**Determination of the pressure at which Li2Fe3TeO8 (P6_3mc) attains a given volume per atom**

At what pressure does the volume per atom of Li2Fe3TeO8 (P6_3mc) come to 10.598 Å³? A result within 0.030 Å³ is accepted, and each run is made with SevenNet-0 in SevenNet. It is assumed that runs are possible at 0, 1.5, 3 and 4.5 GPa and at no other settings.

First, the calculation is carried out at 0 GPa. The result is 11.121 Å³. It is known that pressure lowers the volume per atom. With the current value too high, the setting is therefore moved to 1.5 GPa, and 10.906 Å³ is obtained. Drawing a straight line through the two most recent results places the target at about 3.6 GPa. The calculation is carried out at 3 GPa, the setting closest to this, giving 10.749 Å³. A straight-line estimate from the last two runs gives approximately 4.4 GPa. The nearest possible setting, 4.5 GPa, is taken, and a value of 10.604 Å³ results. Since this lies within the tolerance, no further run is needed.

For reference, every run is summarized below in the order of execution.

```
pressure (GPa)  volume per atom (Å³)
0                             11.121
1.5                           10.906
3                             10.749
4.5                           10.604
```